Calculations with MEAM, run in LAMMPS 22 Jul 2025, are used to locate the pressure at which the density of TiAl (WC type) comes to 4.037 g/cm³, with a tolerance of 0.020 g/cm³. Calculations are available at 0, 4, 8 and 12 GPa and at no other settings.

We begin at 8 GPa, where the calculation yields 3.930 g/cm³. The value so far is too low. Since pressure raises the density, the next setting is 12 GPa, which gives 4.027 g/cm³. That is close enough to the target of 4.037 g/cm³, so no further run is needed.